The task is to find, among 12 crystals that contain sodium, one with a bulk modulus of 33 GPa, to within 1 GPa. Each candidate is calculated separately with PBE in SIESTA. Previous calculations provide the volume per atom of each candidate. They are listed in the table below.

```
candidate  structure  volume per atom (Å³)
Na3LiH4        Pm-3m                 12.88
KNa2AuO       P4/mmm                 22.97
Na6ZnCd2        C2/m                 28.79
Na6ZnGa2        R-3m                 27.04
NaPF6          Fm-3m                 15.31
NaSb          P4/mmm                 26.68
NaCdO2        P4/mmm                 12.78
Na3SbSe4       I-43m                 27.49
NaP           P4/mmm                 18.00
KNa3           Fm-3m                 43.31
NaScInHg      P4/nmm                 23.00
NaHgP         P6_3mc                 25.57
```

Earlier data on crystals that contain sodium show a tendency that helps here. Those with a larger volume per atom mostly have a lower bulk modulus, and the next candidate is chosen accordingly. The first candidate is NaHgP, with a bulk modulus of 36 GPa. The value is too high. A larger volume per atom should help, so NaSb (26.68 Å³) is next. Its result is 33 GPa. The search ends with this crystal, after two runs.